# Solution sheet: effective electron mass of crystals of space group R3

The candidates are 12 crystals of space group R3. The goal is an effective electron mass of 0.44 mₑ, within 0.01 mₑ. We calculate the effective electron mass of one candidate after another, with PBE in SIESTA 5.4.2. All structures had been relaxed with r2SCAN first. That is a different method from the one used here. We already have the band gap of each candidate from earlier calculations. They are listed below.

```
candidate,band gap (eV)
AlIn3O6,1.77
MgZrCdGeO6,3.13
YAlIn2O6,2.37
Mg2SiSnO6,3.66
Cd2SiSnO6,1.68
Y2AlInO6,3.81
Y3AlO6,4.65
Zn2SiSnO6,2.53
Mg2TiGeO6,3.25
Mg2HfGeO6,4.28
MgCdSiGeO6,2.69
MgHfCdGeO6,3.06
```

Earlier results for crystals of space group R3 help here. In these, the effective electron mass is mostly larger when the band gap is larger.

First candidate: Mg2HfGeO6. Result: 0.50 mₑ. This is too high, so we need a smaller band gap. Y2AlInO6 has 3.81 eV. Its result is 0.44 mₑ. This crystal fits. The search stops here.